The aim is to find the share of Pt replaced by Pd at which the formation energy of SrPt5 (P6/mmm) reaches -0.47 eV/atom, within 0.01 eV/atom. This is determined by calculations with MACE-MPA-0 in MACE. Of all conceivable settings, runs are possible only at 0, 20, 60, 80 and 100 %.

Starting at 20 % gave -0.53 eV/atom. A value below the target was obtained, and one run alone gives no direction, so 0 % was tried next, with the result -0.55 eV/atom. A straight line through the last two runs reaches the target at about 80 %. The nearest available setting, 80 %, gave -0.42 eV/atom. From a straight line through the last two points, the target is expected at approximately 49 %, so the nearest available setting, 60 %, was used next, giving -0.47 eV/atom. This is within the tolerance of the target, and the search was ended after four runs.